The task is to find, among 10 crystals that contain selenium, one with a Debye temperature of 289 K, within 5 K. Candidates are calculated one by one with PET-MAD-S 1.6 in UPET 0.3.1. Known beforehand: the mean atomic mass of every candidate.

\begin{tabular}{lr}
\hline
candidate & mean atomic mass (u) \\
\hline
NaSc2AgTeSe3 (Pmmm) & 73 \\
ZrSnSe4 (Imma) & 88 \\
ZnGeSe2 (R-3m) & 74 \\
Mg2BeCd4Se7 (R3m) & 76 \\
Cd8Te3Se3S2 (Pm) & 99 \\
Cd2HgSeS2 (I-4m2) & 95 \\
PtGe4Te3Se2 (Cm) & 103 \\
GaInSe2 (R3m) & 86 \\
ZnGaAgSe3 (Cm) & 80 \\
Ge3SnSe4 (C2/m) & 82 \\
\hline
\end{tabular}

The choice rests on earlier results for crystals that contain selenium. In these, the Debye temperature mostly falls as the mean atomic mass rises. The search begins with NaSc2AgTeSe3, whose Debye temperature is 320 K. Too high. Next comes a crystal with a higher mean atomic mass, ZnGaAgSe3 (80 u). Result: 223 K. The last result is too low. So a crystal with a lower mean atomic mass is next: ZnGeSe2, with 74 u. It gives 286 K. This crystal matches the target 289 K. The search stops after three runs.